**Finding the right biaxial strain in the (001) plane for a chosen density in GaAs (zinc blende)**

The task is to find the biaxial strain in the (001) plane at which GaAs (zinc blende) has a density of 5.22 g/cm³, within 0.01 g/cm³, using Tersoff calculations in LAMMPS. The calculations can only be run at a fixed set of settings: -1.5, -0.75, 0, +0.75 and +1.5 %.

At 0 %, the starting point, the result is 5.32 g/cm³. The result so far is too high, and physics points the way: stretching a crystal usually lowers its density. Moving accordingly to +0.75 % gives 5.27 g/cm³. The last two points, joined by a straight line, suggest about +1.50 %. Taking the nearest setting, +1.5 %, the result is 5.22 g/cm³. With that, the target of 5.22 g/cm³ is met within the tolerance after three runs.